For Mg2ZnCdO4 (Pm), the biaxial strain in the (001) plane giving a strain normal to the plane of 0.7 %, within 0.2 %, was sought. The runs used MACE-MPA-0 in MACE 0.3.16. Runs were available for -1.6, -0.8, +0.8 and +1.6 %, and only for these.

At +0.8 %, the starting point, the result was -0.8 %. The result up to this point was too low, and a crystal that is stretched in a plane usually gets thinner across it. The search accordingly moved to -1.6 %, where the value was 1.7 %. A straight line through the last two runs reached the target at about -0.64 %. The nearest available setting was -0.8 %, which gave 0.8 %. Since this met the target within the tolerance, the search was complete after three runs.